Out of 9 crystals of space group P4/nmm, which one has a minimum direct gap of 2.21 eV (within 0.07 eV)? To find out, we calculated the minimum direct gap for the candidates one after the other, using LAK in VASP. We start from the volumes per atom of the candidates, which were calculated before:

```
candidate	volume per atom (Å³)
LaIO	28.15
KMnBi	32.99
BaZnAsF	22.20
PbIF	28.35
RbMnBi	35.70
BaZnNF	16.55
CsMnBi	38.82
Pb2SeS	29.74
MgPbO2	18.95
```

For crystals of space group P4/nmm, a larger volume per atom usually goes along with a smaller minimum direct gap, based on earlier results. This helped us choose the next candidate.

1. For Pb2SeS, our first candidate, we get a minimum direct gap of 1.13 eV.
2. That falls short of the target. Moving to a smaller volume per atom, we tried MgPbO2 at 18.95 Å³, which gives 2.21 eV.

Since this is within the tolerance of the target, we can stop here.